We want the biaxial strain in the (001) plane at which ZnO2 (Pa-3) has a mean nearest-neighbour distance of 1.6700 Å, within 0.0020 Å. The calculations for this are done with PBEsol in the unnamed code. The available settings are -4.5, -3, -1.5 and 0 %, and runs can only be done at these values.

Our first run is at 0 %. It gives 1.6829 Å. Our result is too high, so we need to move the setting. We know that stretching a crystal usually moves its atoms apart. That points us to -3 %, which gives 1.6585 Å. Following a straight line through the last two runs, the target should be at about -1.6 %. So we try -1.5 %, the nearest available setting, and get 1.6705 Å. That is close enough to the target of 1.6700 Å, so the search stops here after three runs.